We search among 10 crystals that contain aluminium for a crystal with a band gap of 2.9 eV, within 0.2 eV. We calculate the band gap for one candidate at a time with r2SCAN+rVV10 in VASP 6.6.1. All calculations use structures that we first relax with PBEsol.

The candidates and their known mean atomic mass are as follows.

\begin{tabular}{lrr}
\hline
candidate & structure & mean atomic mass (u) \\
\hline
HfAlTlBi2 & P-4m2 & 165.6 \\
GaAlAs2 & R3m & 61.6 \\
Al3InO6 & R-3 & 29.2 \\
InAlSb2 & P-4m2 & 96.3 \\
CaLiAlF6 & P-31c & 20.9 \\
AlCo2Cu & P4/mmm & 52.1 \\
Zr6AlSiC4 & P-6m2 & 54.2 \\
SrAl2Ga2 & C2/m & 56.2 \\
ZrHf2Al & Pmm2 & 118.8 \\
Sc2AlInN4 & Cm & 36.0 \\
\hline
\end{tabular}

The choice of candidates follows a trend seen in earlier results for crystals that contain aluminium. In these, a higher mean atomic mass usually comes with a smaller band gap.

The search begins with GaAlAs2, which yields 1.3 eV. This is too low, so we turn to a crystal with a lower mean atomic mass: Sc2AlInN4, with a mean atomic mass of 36.0 u, gives 1.7 eV. The result lies below the target, which points to CaLiAlF6 with its lower mean atomic mass of 20.9 u. It yields 8.7 eV. A straight line through the last two results puts the target at a mean atomic mass of about 33.4 u. Of the remaining candidates, Al3InO6 comes closest (29.2 u) and gives 4.5 eV. The search does not yield a crystal. By the guiding rule and the computed results, a suitable crystal has a mean atomic mass above 29.2 u and below 36.0 u. None of the candidates left untried meets this condition. The nearest value among the results belongs to Sc2AlInN4 and amounts to 1.7 eV.